**Screening crystals with the zinc-blende structure for a wanted minimum direct gap**

Which of 12 crystals with the zinc-blende structure has a minimum direct gap of 5.824 eV, within 0.200 eV? The minimum direct gap is calculated with G0W0@PBEsol in VASP, one candidate at a time. The geometries come from an earlier relaxation with PBEsol. The table gives the known mean atomic mass for every candidate.

```
candidate  mean atomic mass (u)
GeC                          42
MgO                          20
GaP                          50
ZnSe                         72
PbSe                        143
MgSe                         52
ZnS                          49
SnC                          65
BeTe                         68
GaN                          42
AlN                          20
HfC                          95
```

The choice is guided by earlier results for crystals with the zinc-blende structure: a higher mean atomic mass mostly means a smaller minimum direct gap.

The first candidate is MgSe, with a minimum direct gap of 4.060 eV.

The result is too low. MgO, with the lower mean atomic mass of 20 u, follows and gives 5.791 eV.

This crystal is therefore the answer, found after two runs.